Exercise: which of 8 crystals of space group P6_3/mmc has a minimum direct gap of 2.82 eV, within 0.05 eV? The minimum direct gap is calculated one candidate at a time with HSE06+D3 in VASP. Earlier calculations give the following values of mean nearest-neighbour distance for the candidates.

| candidate | mean nearest-neighbour distance (Å) |
|---|---|
| WS2 | 2.39 |
| GaSe | 2.45 |
| MoSe2 | 2.51 |
| WSe2 | 2.51 |
| MoS2 | 2.38 |
| InS | 2.52 |
| N | 1.10 |
| AlS | 2.30 |

In earlier results for crystals of space group P6_3/mmc, crystals with a larger mean nearest-neighbour distance mostly have a smaller minimum direct gap. This rule, which applies to crystals of space group P6_3/mmc, directs the search. A first calculation, for WSe2, yields a minimum direct gap of 2.04 eV. The result is below target, so a smaller mean nearest-neighbour distance is called for. MoS2 has 2.38 Å and comes out at 2.20 eV. The result falls short of the target. We therefore choose AlS, whose mean nearest-neighbour distance is smaller (2.30 Å), and obtain 3.26 eV. The search for a crystal with 2.82 eV ends without a match. The rule and the results so far place the required mean nearest-neighbour distance between 2.30 Å and 2.38 Å. No untried candidate has mean nearest-neighbour distance in this range. The closest of the computed values was that of AlS, namely 3.26 eV.